### Maximum zone-centre phonon frequency without LO shift among crystals that contain germanium

Among 15 crystals that contain germanium, one with a maximum zone-centre phonon frequency without LO shift of 310.9 cm⁻¹, within 20.0 cm⁻¹, was sought. Candidates were calculated one after another with MACE-MPA-0, using MACE.

For all candidates, the mean atomic mass was known beforehand:

| candidate | mean atomic mass (u) |
|---|---|
| Si2GeP4 (P2_1/m) | 36.1 |
| PtRu3Si2Ge2 (Amm2) | 87.5 |
| ZrSi5Ge2C4 (R3) | 35.4 |
| GeB4 (R-3m) | 23.2 |
| Ti2Ge3SnO9 (P4/mmm) | 38.4 |
| PtIrSiGe (Pmn2_1) | 122.0 |
| ZrPd3Si2Ge2 (Pm) | 76.5 |
| GeSn (I-4m2) | 95.7 |
| ZrHfGe2O8 (I-4) | 45.2 |
| VGeO4 (Cmmm) | 31.3 |
| Zr2NbGeO8 (P-4m2) | 39.7 |
| CdCu2GeS4 (Ama2) | 55.0 |
| AgIrGe2 (Pmn2_1) | 111.3 |
| BaGeF6 (R-3m) | 40.5 |
| NbGeAsO6 (P312) | 37.4 |

For crystals that contain germanium, earlier results indicated that the maximum zone-centre phonon frequency without LO shift was mostly lower where the mean atomic mass was higher. This rule guided the search.

For the first candidate, Ti2Ge3SnO9, the result was 840.5 cm⁻¹. A candidate with a higher mean atomic mass was needed because the result was too high. AgIrGe2, with 111.3 u, gave 215.5 cm⁻¹. From the last two results, a straight line gave a mean atomic mass of about 100.2 u for the target. GeSn, at 95.7 u, was the nearest remaining crystal and gave 216.4 cm⁻¹. The value lay below the target, so ZrPd3Si2Ge2, with a lower mean atomic mass (76.5 u), followed. It gave 276.1 cm⁻¹. The straight line through the last two points reached the target at a mean atomic mass near 65.3 u. The next candidate was therefore CdCu2GeS4, whose mean atomic mass is 55.0 u. It gave 322.6 cm⁻¹. As this crystal met the target of 310.9 cm⁻¹, it was taken as the result of the search.